### Adjustment of pressure to reach a set mean nearest-neighbour distance for CsBr (CsCl type)

Calculations with SCAN in GPAW were used to find at which pressure the mean nearest-neighbour distance of CsBr (CsCl type) came to 3.567 Å, within 0.010 Å. The available settings were limited to 0, 1, 2, 3 and 4 GPa, and no runs were made at other values.

The run at 0 GPa came first and gave 3.726 Å. The value so far was too high. Since pressure usually brings the atoms closer together, the next run used 1 GPa, which gave 3.662 Å. The direction was right but the step too short, and a run further on, at 2 GPa, followed, giving 3.611 Å. A linear estimate from the last two runs gave about 2.9 GPa, and the calculation was therefore made at 3 GPa, the nearest setting, yielding 3.570 Å. This met the tolerance, and the search stopped after four runs.